At which biaxial strain in the (0001) plane does the strain normal to the plane of AgAu3O2 (R-3m) attain 2.32 %, within a tolerance of 0.20 %? This question is addressed by PBEsol calculations in the unnamed code. Calculations could be carried out only at -1.5, -0.75, +0.75 and +1.5 %.

At -0.75 %, the first result is 1.17 %.
The value obtained so far is too low. Since a crystal that is stretched in a plane usually gets thinner across it, the next run used -1.5 %, which gave 2.32 %.
With this result inside the tolerance, the search is complete after two runs in total.